Searching films with (101) faces for a chosen minimum direct gap

The goal here is to find, among 10 films with (101) faces, a crystal with a minimum direct gap of 3.07 eV, within 0.10 eV. Each candidate is calculated separately with r2SCAN in VASP. The mean nearest-neighbour distance of each candidate is known from earlier calculations and is listed below.

| candidate | crystal structure | film | mean nearest-neighbour distance (Å) |
|---|---|---|---|
| TeO2(101) | P4_12_12 | 12.2 Å | 1.8848 |
| TlSe(101) | I4/mcm | 5.4 Å | 2.7983 |
| NaMgSb(101) | P4/nmm | 11.8 Å | 2.9369 |
| SnO2(101) | rutile | 10.7 Å | 2.0295 |
| TlS(101) | I4/mcm | 5.1 Å | 2.6923 |
| MgF2(101) | rutile | 5.2 Å | 1.9169 |
| RbInTe2(101) | I4/mcm | 5.6 Å | 3.0535 |
| Bi2TeO2(101) | I4/mmm | 7.6 Å | 2.3434 |
| Hf2N2O(101) | I4/mmm | 3.7 Å | 1.9770 |
| BaRu2As2(101) | I4/mmm | 3.9 Å | 2.5891 |

Among films with (101) faces, earlier results suggest that the minimum direct gap is mostly smaller when the mean nearest-neighbour distance is larger. The search makes use of this trend.

The search starts with SnO2(101), which gives 1.24 eV. Too low. The next choice is TeO2(101), with a smaller mean nearest-neighbour distance of 1.8848 Å, and it yields 3.05 eV. This result meets the tolerance, so this crystal is the one we wanted.